## Looking through crystals of space group P-42m that contain antimony for the target lattice parameter a

We go through 9 crystals of space group P-42m that contain antimony one at a time, computing the lattice parameter a with PET-OMat-S in UPET 0.3.1, until one lands within 0.070 Å of 6.282 Å. Known beforehand for all candidates, the mean atomic mass is:

```
candidate      mean atomic mass (u)
In4Sb2AsP                     101.1
Ga4Sb2AsP                      78.5
AlGa2SbN4                      43.0
Al4Sb2AsP                      57.2
B4SbAs2P                       43.2
Ga2Au4Sn4BiSb                 144.4
In4SbAsP2                      89.7
MgZn5Sb4                       83.8
Al4SbAs2P                      51.3
```

The choice follows a trend from earlier results: in crystals of space group P-42m that contain antimony, the mean atomic mass and lattice parameter a mostly rise together, so a higher mean atomic mass points to a larger lattice parameter a.

We begin the search at AlGa2SbN4, which yields 4.750 Å.

That is too low, so we move to a crystal with a higher mean atomic mass: In4SbAsP2, at 89.7 u. It gives 6.182 Å.

A straight line through the last two results puts the target at a mean atomic mass of about 93.0 u. Of the candidates left, In4Sb2AsP comes nearest (101.1 u) and gives 6.358 Å.

The search ends with no match after three runs. Judging by the results and the guiding rule, the wanted mean atomic mass lies between 89.7 u and 101.1 u, but the untried candidates offer nothing there. The best result remains 6.358 Å for In4Sb2AsP.